In this exercise, the substitution energy of 14 lead-doped crystals is calculated candidate by candidate with PET-OMAD-S in UPET, until one is found at 1.38 eV within 0.30 eV. We begin from the values of distance to the site's neighbours found in earlier calculations, which are given for each candidate in the table.

| candidate | crystal structure | defect | mean distance to neighbours (Å) |
|---|---|---|---|
| BaCuSi2P3 | P2_1/m | Pb-doped, cell of 28 atoms | 2.65 |
| Hf2Ta2NbC5 | R3m | Pb-doped, cell of 30 atoms | 2.36 |
| AgAu2Sn | P-6m2 | Pb-doped, cell of 32 atoms | 2.91 |
| NaLiTa2O6 | R3 | Pb-doped, cell of 40 atoms | 2.54 |
| Ta3NbC4 | Cmmm | Pb-doped, cell of 32 atoms | 2.33 |
| InPt7 | Fm-3m | Pb-doped, cell of 32 atoms | 2.83 |
| InNi | P6/mmm | Pb-doped, cell of 36 atoms | 2.62 |
| TaP | WC type | Pb-doped, cell of 36 atoms | 2.70 |
| Mg2Cd | Cmcm | Pb-doped, cell of 36 atoms | 3.19 |
| Ta3Sb | Pm-3n | Pb-doped, cell of 32 atoms | 2.96 |
| TaNbC2 | P-6m2 | Pb-doped, cell of 36 atoms | 2.51 |
| NaLiTaNbO6 | R3 | Pb-doped, cell of 40 atoms | 2.53 |
| AlGaIn2Sb4 | P3m1 | Pb-doped, −2.4% biaxial strain in the (0001) plane, cell of 32 atoms | 2.88 |
| Ag3Bi | Cu3Au type | Pb-doped, cell of 32 atoms | 3.02 |

The choice is guided by a tendency seen in earlier results for lead-doped crystals: a larger distance to the site's neighbours mostly goes with a lower substitution energy.

The first calculation, for Pb-doped Hf2Ta2NbC5, yields a substitution energy of 7.55 eV. The value lies above the target, which points to a crystal with a larger distance to the site's neighbours. For Pb-doped Ta3Sb, with 2.96 Å, the result is 1.53 eV. The result matches the target of 1.38 eV within the tolerance, so this is the crystal we were looking for.